Which of 14 crystals of four elements has a band gap of 1.9 eV, within 0.2 eV? Candidates are calculated one by one, using revPBE+D3 in SIESTA. All structures were first relaxed at the PBEsol level. The following table gives the known mean atomic mass for every candidate.

```
candidate   structure  mean atomic mass (u)
AlIn2Cu3O6       C2/m                 45.27
ZnCd3Se2S2         Pm                 78.08
ZnCdSeS            Pm                 72.21
Al2InCu3O6       C2/m                 37.95
MgZnAl4O8       F-43m                 23.26
Al3Ga2P4N          Cm                 35.83
AlGaPN         Pmc2_1                 35.42
CaCdS2O8         Amm2                 28.72
AlInCdO4          R3m                 45.46
BaAl2B2O7         R32                 27.08
Zn3CdSe2S2         Pm                 66.33
GaInAg2Se4        I-4                 89.52
InGaZnO4          R3m                 44.85
Cs2InAgCl6      Fm-3m                 70.12
```

For crystals of four elements, previous results indicate that the band gap is mostly smaller where the mean atomic mass is higher. The choice of the next candidate follows this trend. Starting with ZnCd3Se2S2, the band gap comes out at 1.1 eV. Next comes Zn3CdSe2S2, chosen for its lower mean atomic mass of 66.33 u because the last result was too low, and it yields 1.8 eV. That matches the target of 1.9 eV, so this is the crystal being looked for.